Searching crystals of space group F-43m for a target effective electron mass

Which of 13 crystals of space group F-43m has an effective electron mass of 0.557 mₑ, within 0.040 mₑ? The effective electron mass is calculated for one candidate at a time with PBE in CP2K. Before these calculations, the structures had been relaxed with a different method, PBEsol.

The table below lists the minimum direct gap of each candidate, taken from earlier calculations.

| candidate | minimum direct gap (eV) |
|---|---|
| CsRbNiF6 | 1.9 |
| ZrSiO4 | 4.9 |
| Li5SbO | 0.8 |
| KLaNbBiO6 | 1.7 |
| BaHfTiSnO6 | 2.5 |
| Li5AsO | 0.4 |
| Al2SbAs | 0.5 |
| LaTiAlSnO6 | 2.2 |
| Li5PO | 0.7 |
| MgIn4CdO8 | 1.5 |
| BaMgHfTiO6 | 1.6 |
| Sc4ZnCdO8 | 3.1 |
| MgAl4CdO8 | 3.6 |

Previous results for crystals of space group F-43m point to a common trend, in which candidates with a larger minimum direct gap mostly have a larger effective electron mass. This trend is used to pick the next candidate. For the first candidate, Li5AsO, the calculation gives 0.080 mₑ. To bring the value up, the next candidate should have a larger minimum direct gap. The choice is Li5SbO, at 0.8 eV, which gives 0.128 mₑ. By a straight line through the two latest results, the target lies near a minimum direct gap of 4.4 eV. So next is ZrSiO4, at 4.9 eV: 0.664 mₑ. From the last two points, a straight line predicts a minimum direct gap of roughly 4.1 eV. The nearest remaining crystal is MgAl4CdO8, with 3.6 eV. It yields 0.343 mₑ. The search over four runs did not find the crystal it was looking for. Based on the guiding rule and the values obtained, its minimum direct gap should lie between 3.6 eV and 4.9 eV. No untried candidate falls in this window. The value closest to the aim was 0.664 mₑ, for ZrSiO4.